### Finding the biaxial strain in the (0001) plane that gives NaAlO2 (R-3m) a target maximum zone-centre phonon frequency without LO shift

At which biaxial strain in the (0001) plane does NaAlO2 (R-3m) attain a maximum zone-centre phonon frequency without LO shift of 637.56 cm⁻¹, within 3.00 cm⁻¹? PBE calculations in VASP address this. The accessible settings are limited to -2.4, -1.2, 0, +1.2 and +2.4 %.

A first calculation at 0 % returns 651.16 cm⁻¹.

Above target after one run, the search continues at +2.4 %, with a result of 620.42 cm⁻¹.

Linear estimation from the last two points suggests about +1.1 %, so +1.2 % is run next, yielding 635.53 cm⁻¹.

This lies within the tolerance of the target, so the search ends after three runs.